Adjustment of biaxial strain in the (0001) plane to set the band gap of AlInO3 (R3m)

The aim was to find the biaxial strain in the (0001) plane at which the band gap of AlInO3 (R3m) reached 2.040 eV, within 0.030 eV. This was answered with PBE calculations in VASP 6.6.1. The set of settings was fixed in advance at -2.4, -1.2, 0, +1.2 and +2.4 %, so runs could be made at these values only.

The run at +1.2 % came first and gave 1.901 eV. The result fell short of the target, but a single run gave no direction. A second run at -1.2 % gave 2.172 eV. From the last two runs, a linear estimate pointed to about 0.0 %. At 0 %, the nearest setting available, the result was 2.038 eV. The value lay within the tolerance, which ended the search.